Screening crystals that contain cadmium by volume per atom

The search covers 11 crystals that contain cadmium, looking for a volume per atom of 27.1 Å³ give or take 0.7 Å³. Each candidate is calculated in turn, with PET-MAD-S 1.6 in UPET.

The mean atomic mass of each candidate is already known and is listed below.

```
candidate,structure,mean atomic mass (u)
CdHgSeS,Pmm2,106.01
Mg2Cd2Te3Se,Amm2,91.90
Cd2Sn2AsP3,C2,78.76
BeCd3SeS3,P3m1,65.17
Mg4CdHg5Te10,C2,124.43
CdSnP2,I-42d,73.27
MgCd2SnO4,Pmm2,53.98
ZnCd4Se5,I-4m2,90.99
K2CdSiS4,I-42m,43.37
K2CdSe2O6,R-3m,40.41
BaCd2P2,P-3m1,84.82
```

For crystals that contain cadmium, earlier results link a higher mean atomic mass with a larger volume per atom in most cases. That trend steers the choice of candidate.

For Mg2Cd2Te3Se, the first candidate, the volume per atom is 32.6 Å³.

Above the target, so the search moves to a lower mean atomic mass. BeCd3SeS3, with 65.17 u, gives 23.3 Å³.

On a linear estimate the target needs a mean atomic mass of about 76.09 u. Among the remaining candidates, Cd2Sn2AsP3 is closest at 78.76 u. Its result is 26.2 Å³.

A straight line through the last two results puts the target at a mean atomic mass of about 82.98 u. Of those left, BaCd2P2 comes nearest (84.82 u) and gives 25.8 Å³.

The result for BaCd2P2 moved away from the target, against the rule of thumb. So mean atomic mass is not all that counts. The search continues. Since the value is too low, ZnCd4Se5 is chosen for its higher mean atomic mass of 90.99 u. Its result is 27.5 Å³.

This crystal is the one sought. The search is complete after five runs.